Adjusting biaxial strain in the (001) plane to reach a target minimum direct gap in ZnCu2SiTe4 (I-42m)

The question is: what biaxial strain in the (001) plane brings the minimum direct gap of ZnCu2SiTe4 (I-42m) to 5.979 eV, to within 0.010 eV? The calculations use M06-HF in VASP. All structures had first been relaxed with HSE06. The properties were then calculated with another method. The available settings are 0, +0.8, +1.6 and +2.4 %. Values between them cannot be run.

Starting at 0 %, the calculation gives 6.038 eV. The result of the first run, made at the edge of the range of settings, was above the target. This leaves settings on one side only. Of these, +0.8 % is run next, with the result 5.976 eV. The value is close enough to the target of 5.979 eV, so no further run is needed.